We search 12 crystals that contain boron for one with an effective electron mass of 0.46 mₑ, within 0.03 mₑ. One candidate at a time is calculated with PBE in GPAW. Each candidate's band gap is known from earlier calculations. The values are:

```
candidate           band gap (eV)
In2BAsP2 (Imm2)              0.30
B6PN5 (Cm)                   1.36
Zn4B3SbO10 (Cm)              2.30
Al2GaB3P3N3 (P31m)           1.04
SiPbB12 (P4/mmm)             0.40
AlBAsN (P3m1)                0.36
AlBP2 (Pm)                   0.66
Al2In3BN6 (Cm)               1.01
MgZrB2O6 (R-3)               4.23
AlB2As3 (Imm2)               0.55
Hg4B3SbO10 (Cm)              1.50
Cd4B3SbO10 (Cm)              1.76
```

Earlier results for crystals that contain boron show that those with a larger band gap mostly have a larger effective electron mass. This rule guides the choice of the next candidate.

First, MgZrB2O6 is calculated. The result is an effective electron mass of 2.58 mₑ. The value exceeds the target, so a crystal with a smaller band gap comes next. For AlBP2, with 0.66 eV, the result is 0.38 mₑ. Linear estimate from the last two results: band gap about 0.79 eV. The nearest remaining candidate, Al2In3BN6 at 1.01 eV, gives 0.18 mₑ. Here the rule of thumb fails. The result for Al2In3BN6 moved away from the target, so the band gap is not the whole story. We keep searching. To raise the result, we choose a larger band gap. The candidate Hg4B3SbO10 (1.50 eV) gives 1.10 mₑ. From the last two results, a straight line points to a band gap near 1.16 eV. Al2GaB3P3N3 is nearest among those left, with 1.04 eV, and gives 0.27 mₑ. Linear estimate: a band gap of about 1.15 eV. Nearest candidate left: B6PN5, with 1.36 eV. Result: 0.45 mₑ. This result is within the tolerance, so this is the crystal being sought.